Which of the films that contain antimony reaches a given electron affinity

To find a crystal with an electron affinity of 4.16 eV, within 0.03 eV, candidates from a set of 14 films that contain antimony are calculated one by one. The calculations use LDA in CP2K 2026.2. Before these calculations, all structures were relaxed with a different method, PBE.

Earlier calculations give the band gap for every candidate, as shown in the following table.

| candidate | crystal structure | film | band gap (eV) |
|---|---|---|---|
| In5Sb3As2(100) | I-4m2 | 9.2 Å | 0.5 |
| Na3Sb(10-10) | P6_3/mmc | 4.6 Å | 0.4 |
| Al2Ga3Sb5(11-20) | R3m | 4.4 Å | 1.1 |
| Si15Sb2N18(0001) | – | 7 Å, Sb at the surface | 1.5 |
| InAlSb2(11-20) | P3m1 | 9.1 Å | 1.0 |
| Al4GaSb2As3(11-20) | R3m | 6.3 Å | 0.2 |
| Ge2Sb2Te5(010) | Cm | 12.2 Å | 0.5 |
| AlGaInBSb4(010) | Cm | 4.3 Å | 1.1 |
| Al3SbAsP(11-20) | P3m1 | 4.1 Å | 1.9 |
| BiSbTe2S(010) | C2/m | 4.2 Å | 1.3 |
| Al3Ga2InSb6(100) | C2 | 13.3 Å | 0.7 |
| InSb(110) | zinc blende | 14.1 Å | 0.3 |
| GaIn3Sb4(010) | Cm | 6.9 Å | 0.2 |
| GaInSbAs(100) | Pmm2 | 15.3 Å | 0.2 |

Among films that contain antimony, earlier results suggest that the electron affinity mostly falls as the band gap rises. The search uses this to choose the next candidate.

The search starts with In5Sb3As2(100), whose electron affinity turns out to be 4.25 eV.

To bring the result down, the search picks a crystal with a larger band gap: Al3Ga2InSb6(100) (0.7 eV). It gives 4.15 eV.

This crystal fits the search, and no further candidates are needed.